For Al2CoNi (P4/mmm), the lattice parameter c depends on the pressure. The aim is a lattice parameter c of 5.7563 Å, within 0.0030 Å. We calculate it with PBEsol in VASP. The choice of setting is limited. A run can be made at 0, 1.5, 3, 4.5 and 6 GPa only.

A first calculation at 0 GPa yields 5.7737 Å. So far the result is too high. It is known that pressure usually shortens the lattice parameters. The search therefore moves to 3 GPa. The value there is 5.7418 Å.

A straight line through the two latest results suggests about 1.6 GPa. Since 1.5 GPa is the nearest setting, we run there. It gives 5.7575 Å. That value falls within the tolerance, and the search stops here.